### Locating the biaxial strain in the (100) plane at which Si2GeSnO8 (Pm) attains a required volume per atom

The aim here is to find the biaxial strain in the (100) plane for which Si2GeSnO8 (Pm) has a volume per atom of 9.09 Å³, to within 0.01 Å³. Calculations were carried out with VASP at the PBEsol level. Runs are available at -2.25, -1.5, -0.75 and 0 % and at no other settings.

At 0 %, the calculated value is 9.28 Å³. Because stretching a crystal usually gives it more volume, a result that is too high points towards −1.5 %. The calculation at that setting gives 9.15 Å³. From the last two runs, a linear estimate puts the target at approximately −2.19 %. At −2.25 %, the closest available setting, the value is 9.09 Å³. This meets the target within the tolerance, and the search is therefore complete.